### A chosen density for TiN (rock salt), reached by varying the pressure

We look for the pressure that brings the density of TiN (rock salt) to 5.725 g/cm³ (tolerance 0.010 g/cm³), calculating with GFN1-xTB in tblite. Keep in mind that runs are restricted to 0, 2.5, 5, 7.5 and 10 GPa.

A first run at 10 GPa comes out at 5.831 g/cm³. So far the result is too high. We know that pressure raises the density. That points to 5 GPa, which gives 5.721 g/cm³. That matches 5.725 g/cm³ within the tolerance, so no more runs are needed. An interpolation between the runs suggests that 5.725 g/cm³ is hit exactly at about 5.18 GPa.